Goal for MnAlFe2 (Heusler): find the biaxial strain in the (100) plane that gives a density of 7.144 g/cm³, to within 0.020 g/cm³. Runs are done in GPAW at the PBEsol level. The available settings are -1, 0, +1 and +2 %, and no others can be run.

Starting at 0 %, the calculation gives 7.258 g/cm³.

Stretching a crystal usually lowers its density. With the value too high, that points to +1 % as the next setting. Result: 7.152 g/cm³. This meets the target of 7.144 g/cm³. Search ends.